At which biaxial strain in the (001) plane does the minimum direct gap of Ga3AlAs4 (Pm) come to 0.56 eV, within 0.01 eV? Calculations with PBEsol in VASP are used to answer this. Runs are possible at -1, 0, +1 and +2 % only, so the answer has to be one of these settings.

The first run, at 0 %, gives 0.62 eV. Since the value is above the target and a single run gives no direction, a second run follows at +1 %, giving 0.56 eV. That result lies close enough to 0.56 eV, so no further run is needed.